### Searching among crystals of four elements for a chosen volume per atom

Which of 11 crystals of four elements has a volume per atom of 20.5 Å³, within 0.9 Å³? We answer this by calculating candidates one by one with PBE in VASP 6.6.1. We already know the mean atomic mass of every candidate, as the table below shows.

| candidate | structure | mean atomic mass (u) |
|---|---|---|
| LaScAl2O6 | I-42m | 33.38 |
| Sc4Mn2Al2Sn3 | Ibam | 63.62 |
| Cs2GePbCl6 | P4/mmm | 75.84 |
| CsK3I2Br2 | I4/mmm | 82.98 |
| Zr2FeIr5B2 | P4/mbm | 122.10 |
| ZnHgTeS | Pmm2 | 106.41 |
| LaScNb2O8 | I-4 | 41.47 |
| Hf2NbMo2C5 | I4/mmm | 70.18 |
| Ga2In2SbAs3 | Cm | 89.45 |
| MgSc2SiO6 | P-6m2 | 23.83 |
| YSc2InN4 | I-4m2 | 43.71 |

The choice is guided by a trend seen in earlier results for crystals of four elements: a higher mean atomic mass mostly comes with a larger volume per atom.

A first calculation for LaScNb2O8 yields a volume per atom of 12.8 Å³. The value lies below the target, so the next candidate should have a higher mean atomic mass. We choose Sc4Mn2Al2Sn3 (63.62 u) and obtain 20.4 Å³. This crystal is the one we were looking for, found after two runs.